# Finding the biaxial strain in the (100) plane that gives Zr4Nb2CN5 (Pm) a chosen strain normal to the plane

Calculations with PBEsol in Quantum ESPRESSO are used to find the biaxial strain in the (100) plane at which Zr4Nb2CN5 (Pm) has a strain normal to the plane of 0.709 %. A deviation of up to 0.200 % is accepted. A run can be set up at -2, -1, +1 and +2 %, but not at any other setting.

The search starts at -2 %. The result is 1.716 %. So far the result is too high. It is known that a crystal that is stretched in a plane usually gets thinner across it. This points to +1 % as the next setting, which gives -0.773 %.

A straight line through the last two points crosses the target at about -0.8 %. Of the available settings, -1 % is nearest. It gives 0.831 %. This is within the tolerance, and the search ends after three runs.